**Finding the strain along [001] under uniaxial stress at which ZrTiN2 (C2/m) reaches the wanted mean nearest-neighbour distance**

This report tracks a search for the strain along [001] under uniaxial stress that brings the mean nearest-neighbour distance of ZrTiN2 (C2/m) to 2.1691 Å within 0.0007 Å, using PET-MAD-S 1.6 in UPET 0.3.1. At present, runs can be done only at -4.5, -3, -1.5 and 0 %.

The first result, at -3 %, is 2.1642 Å. The value so far is too low. Since stretching a crystal usually moves its atoms apart, the next run used -1.5 %, which gave 2.1691 Å. The target, 2.1691 Å, is met within tolerance. Search complete.